# Searching crystals that contain arsenic for a wanted transverse speed of sound

Which of these 15 crystals that contain arsenic has a transverse speed of sound of 2.06 km/s, within 0.07 km/s? I answered this with PET-OMAD-S+D3(BJ) calculations in UPET, one candidate after another.

For each candidate the table gives the known mean atomic mass.

| candidate | structure | mean atomic mass (u) |
|---|---|---|
| InAs | wurtzite | 94.9 |
| Al2SbAs | P-4m2 | 62.7 |
| Al2BSbAs2 | I-4m2 | 56.1 |
| Al4AsP3 | Amm2 | 34.5 |
| In5As2P3 | Imm2 | 81.7 |
| Al2BSb2As | I-4m2 | 63.9 |
| GaInAsP | Pmm2 | 72.6 |
| Al4AsP3 | P-43m | 34.5 |
| GaInAs2 | Pmm2 | 83.6 |
| Al3SbAsP | Imm2 | 51.4 |
| Al2In4B2Sb3As5 | P1 | 79.7 |
| AsPTe2Se | R3m | 88.0 |
| AlGa2As2N | I-4m2 | 55.0 |
| Ga5As3P2 | Imm2 | 63.5 |
| In2AsP | P-4m2 | 83.9 |

For crystals that contain arsenic, earlier results suggest that the transverse speed of sound is mostly lower when the mean atomic mass is higher. I pick the next candidate with this in mind.

For GaInAs2, the first candidate, I get 2.29 km/s. To bring the value down I go to a higher mean atomic mass: AsPTe2Se at 88.0 u gives 2.00 km/s. This crystal meets the target within the tolerance, and I stopped after two runs.